### Finding the biaxial strain in the (0001) plane that gives Zr2AlN (P6_3/mmc) the wanted density

Question: at which biaxial strain in the (0001) plane does Zr2AlN (P6_3/mmc) reach a density of 5.467 g/cm³, to within 0.009 g/cm³? The answer comes from PET-MAD-S 1.6 calculations run in UPET 0.3.1. The available runs cover 0, +0.8, +1.6 and +2.4 %, and nothing in between or beyond.

At 0 %, the first result is 5.647 g/cm³.

So far the result is too high. We know that stretching a crystal usually lowers its density, so the search moves to +0.8 %. That run gives 5.583 g/cm³.

The last two points, joined by a straight line, hit the target at about +2.25 %. At +2.4 %, the nearest setting on offer, the result is 5.464 g/cm³.

This lands within the tolerance around the target of 5.467 g/cm³, so no further runs are needed.

Here are all the runs described above, in the order they were made.

| strain (%) | density (g/cm³) |
|---|---|
| 0 | 5.647 |
| 0.8 | 5.583 |
| 2.4 | 5.464 |